I look for an ionisation energy of 6.031 eV, within 0.080 eV, among 11 sheets that contain iodine. The calculations are done with PBE+D3(BJ) in Quantum ESPRESSO 7.5, one crystal at a time. The table below lists the band gap of every candidate, taken from earlier calculations.

```
candidate,form,band gap (eV)
CaCdI4,4 layers,2.341
LaIO,single layer,3.465
Sb2S2IBr,2 layers,1.666
CuI,"parallel, I over Cu",1.821
CdGeI6,single layer,0.352
Cd2AsI,single layer,0.326
LiIO4,3 layers,2.028
AsI3,2 layers,2.061
BiI3,3 layers,2.421
CdI2,2 layers,2.306
BiIO,2 layers,1.585
```

Earlier results for sheets that contain iodine show that those with a larger band gap mostly have a higher ionisation energy. I use this to guide my choice. The first candidate is LaIO. It gives 6.543 eV. The result is too high. The next candidate should have a smaller band gap, so I take BiI3, with 2.421 eV, and obtain 6.359 eV. A straight line through the last two results puts the target at a band gap of about 0.560 eV. Of the crystals left, CdGeI6 comes nearest, at 0.352 eV, and it gives 6.051 eV. This is close enough to the target of 6.031 eV, so I stop here with this crystal after three runs.